Our target is a lattice parameter c of 3.399 Å for TiS2 (rutile), within 0.006 Å. We vary the share of Ti replaced by V and calculate each setting with MACE-MPA-0 in MACE. We restrict the search to 0, 25, 50, 75 and 100 %, since these are the only settings at which a run is possible.

A first calculation at 100 % gives 3.227 Å.

Our first choice is the setting at one end of the range, and the result is too low. Only one side is left to search. We continue with 50 %, which gives 3.337 Å.

A straight line through the last two runs reaches the target at about 22 %. The nearest available setting is 25 %, which gives 3.385 Å.

The last step goes the right way but not far enough, so we move on to 0 %. It gives 3.416 Å.

No available setting meets the tolerance. The target of 3.399 Å falls between 0 % and 25 %, of which 25 % comes closer with 3.385 Å. Interpolating linearly between them, we expect the target at roughly 14 %.